Which of 12 crystals with the cubic Laves structure has a density of 9.424 g/cm³, within 0.300 g/cm³? To answer this, we run PBEsol calculations in the unnamed code, one candidate at a time. The table below lists the known mean atomic mass of each candidate.

```
candidate  mean atomic mass (u)
CaPd2                     84.31
YZn2                      73.22
ScFe2                     52.22
MnCo2                     57.60
ScIr2                    143.13
YRh2                      98.24
Co2W                     100.57
Cu2Ag                     78.32
SrIr2                    157.35
BaAl2                     63.76
MgAu2                    139.41
NbCo2                     70.26
```

The choice follows a trend from earlier results. In crystals with the cubic Laves structure, the density is mostly higher when the mean atomic mass is higher.

The search opens with MnCo2, which gives 8.226 g/cm³.

With the result below the target, we turn to a higher mean atomic mass. The candidate NbCo2 has a mean atomic mass of 70.26 u and gives 9.541 g/cm³.

The search stops here, after two runs, because this crystal meets the target closely enough.